Which of these 13 crystals that contain selenium reaches a maximum zone-centre phonon frequency without LO shift of 178.2 cm⁻¹ (within 10.0 cm⁻¹)? We check one candidate after another with PET-OMat-S calculations in UPET 0.3.1.

The mean atomic mass is already known for every candidate, as listed below.

| candidate | mean atomic mass (u) |
|---|---|
| Pb2SeS (R-3m) | 131 |
| LiScCo4Se8 (F-43m) | 66 |
| Ni3SeO6 (R3) | 35 |
| MgCd5Se4S2 (P3m1) | 81 |
| GeSnSe2 (R-3m) | 87 |
| Ge2SnTe2Se (Cm) | 100 |
| Zn6TeSe4S (P3m1) | 72 |
| Ge4Se5S3 (C2) | 65 |
| Pb3TeSeS (Imm2) | 143 |
| Mg5TeSe2S2 (R3m) | 47 |
| ZnBePbSe3 (P3m1) | 86 |
| Zn2Ge2Te3Se (P4/mmm) | 92 |
| FeAgSeO (R3m) | 65 |

To choose among the candidates, we lean on earlier results for crystals that contain selenium. In those, a higher mean atomic mass mostly came with a lower maximum zone-centre phonon frequency without LO shift. The first candidate, Pb3TeSeS, gives 162.3 cm⁻¹. That is too low. The next candidate, Pb2SeS, has a lower mean atomic mass (131 u) and gives 182.4 cm⁻¹. This crystal meets the target of 178.2 cm⁻¹ within the tolerance, and the search ends.